For BN (wurtzite), the share of B replaced by Al is varied until the band gap comes to 5.3 eV, within 0.1 eV. The calculations use r2SCAN in the unnamed code. Structure relaxation was done separately, with PBE, before these calculations. The choice of setting is restricted to 0, 16.7, 66.7, 83.3 and 100 %.

At 83.3 %, the result is 5.0 eV.
The value is too low, and a single point gives no direction. A second run at 100 % gives 4.7 eV.
A linear estimate from the last two runs puts the target near 67 %. The next run is at 66.7 %, the closest setting available, and gives 5.3 eV.
This matches the target within tolerance. Three runs in total.